Screening crystals of space group Pm that contain sulfur for a given formation energy

This section describes a search among 8 crystals of space group Pm that contain sulfur for a formation energy of -0.420 eV/atom, within a tolerance of 0.040 eV/atom. Each candidate was calculated in turn with optB88-vdW as implemented in SIESTA 5.4.2. The following table lists the mean nearest-neighbour distance of each candidate, taken from earlier calculations.

| candidate | mean nearest-neighbour distance (Å) |
|---|---|
| Re4Se3S5 | 2.449 |
| Zr4Se3S5 | 2.568 |
| ZrTiS6 | 2.333 |
| Sn4Se3S5 | 2.681 |
| ZrTiSe3S3 | 2.442 |
| Bi4Te3Se2S | 2.974 |
| Bi2TeSeS | 2.942 |
| Pb2SeSO6 | 1.871 |

The choice is guided by earlier results for crystals of space group Pm that contain sulfur: those with a larger mean nearest-neighbour distance mostly also have a higher formation energy.

We started with ZrTiSe3S3, which gives -1.179 eV/atom. This is below the target, so we turned to Bi4Te3Se2S, whose mean nearest-neighbour distance of 2.974 Å is larger. Its result is -0.335 eV/atom. The linear estimate based on the last two results is a mean nearest-neighbour distance of about 2.920 Å. We therefore calculated Bi2TeSeS, whose mean nearest-neighbour distance of 2.942 Å is the closest among those left, and obtained -0.404 eV/atom. The search is complete: this is the crystal being looked for.